At what biaxial strain in the (010) plane does CaSO4 (Cmcm) reach a band gap of 6.831 eV, within 0.020 eV? To find out, I run calculations with SCAN in VASP. Structural relaxation was done beforehand with PBEsol. For reference, the settings that can be run are -4.5, -3, -1.5 and 0 %. Values in between cannot be computed directly.

First run: at 0 %, the value is 6.782 eV. The value from the first run, taken at an end of the range, was too low. The settings left to try all lie on the same side of it. Of these, -1.5 % is next, with a result of 6.902 eV. No setting reaches the target of 6.831 eV within the tolerance. The neighbouring settings -1.5 % and 0 % give results on either side of it, but neither is close enough. The closest is 0 %, with 6.782 eV. A straight line between the two results reaches the target at about -0.6 %.